The volume per atom of Si5Ge3 (Cm) as a function of strain along [100] under uniaxial stress

The search concerns Si5Ge3 (Cm) and asks which strain along [100] under uniaxial stress brings its volume per atom to 21.37 Å³, within 0.02 Å³. The answer is obtained from PBEsol calculations in GPAW. Calculations are available only at 0, +1, +2 and +3 %.

Starting at 0 %, the calculation gives 21.10 Å³.

Stretching a crystal usually gives it more volume, as is known. As the value so far is too low, the search continues with +1 %, which produces 21.23 Å³.

On a linear estimate from the last two points, the target would be met at about +2.1 %. A run at +2 %, the nearest setting available, gives 21.36 Å³.

The result meets the target of 21.37 Å³ within the tolerance, so the search stops after three runs.